The question is at which biaxial strain in the (010) plane the density of Al2GaInO6 (Cm) reaches 5.16 g/cm³, within 0.01 g/cm³. Calculations with PBEsol in the unnamed plane-wave code answer it. Runs could be performed at -3, -2, -1 and 0 % and at no other settings.

At 0 %, the first run yields 5.08 g/cm³. The value so far is too low. Since stretching a crystal usually lowers its density, the next setting is -1 %, which gives 5.15 g/cm³. The result meets the target of 5.16 g/cm³ within the tolerance, so the search stops here.